We want to find the biaxial strain in the (001) plane at which TaWMo6 (Pm) has a strain normal to the plane of 0.85 %, to within 0.09 %. The calculations use EAM in LAMMPS. Keep in mind that the runs are limited to -1, -0.5, +0.5 and +1 %.

At +1 %, the first result is −0.85 %.
The current value is too low. From physics, a crystal that is stretched in a plane usually gets thinner across it, so the search moves on to +0.5 %. The result is −0.43 %.
From a linear estimate, the target should lie near −1.02 %. The closest setting available is −1 %, giving 0.91 %.
That is within the tolerance, so the search ends here after three runs.